# Searching crystals of space group Cmmm that contain fluorine for a chosen minimum direct gap

We're looking among 8 crystals of space group Cmmm that contain fluorine for one with a minimum direct gap of 5.123 eV, give or take 0.100 eV. Each candidate is calculated with PBE in VASP, one after the other. Here's the mean atomic mass of each candidate, known before we start.

```
candidate,mean atomic mass (u)
MgZnF4,28
Ca3ZnF8,28
CaMgF4,23
Cs4HBr2F,89
Na2ScTe2F,61
RbK3F4,35
MgHgF4,50
Ca3PbF8,40
```

Among crystals of space group Cmmm that contain fluorine, a higher mean atomic mass has mostly gone with a smaller minimum direct gap in earlier results, so we can use the mean atomic mass as a guide. The first candidate is CaMgF4, which gives 6.670 eV. Too high. We go to a higher mean atomic mass and take Ca3PbF8, whose mean atomic mass is 40 u. That gives 5.128 eV. That meets the target of 5.123 eV within the tolerance, so this crystal is the answer. The search took two runs.